# Looking through crystals of space group P3m1 for a set value of estimated Vickers hardness

We have 11 crystals of space group P3m1 and want the one whose estimated Vickers hardness is 3.56 GPa, give or take 0.30 GPa. Using PET-MAD-S 1.6 in UPET, we compute the estimated Vickers hardness candidate by candidate.

Here is the bulk modulus for each candidate, taken from earlier calculations.

| candidate | bulk modulus (GPa) |
|---|---|
| Al6AsP5 | 77.60 |
| Al4PN3 | 153.09 |
| AlGa2SbP2 | 66.93 |
| GaInB2Sb2P2 | 82.39 |
| AlGa2As2N | 90.22 |
| GaIn2Sb3 | 44.27 |
| Ga2In2SbAsP2 | 58.48 |
| Si4GeC5 | 202.80 |
| Ga5InSb6 | 46.60 |
| Ga4Sb2AsP | 58.24 |
| Al5In3Sb8 | 48.35 |

Earlier results give a guide for crystals of space group P3m1: when the bulk modulus is higher, the estimated Vickers hardness is mostly higher as well.

The first candidate, AlGa2SbP2, comes out at 5.96 GPa. Too high, so we move to a lower bulk modulus and try Al5In3Sb8 (48.35 GPa), which gives 3.71 GPa. That is within the tolerance, so the search is over.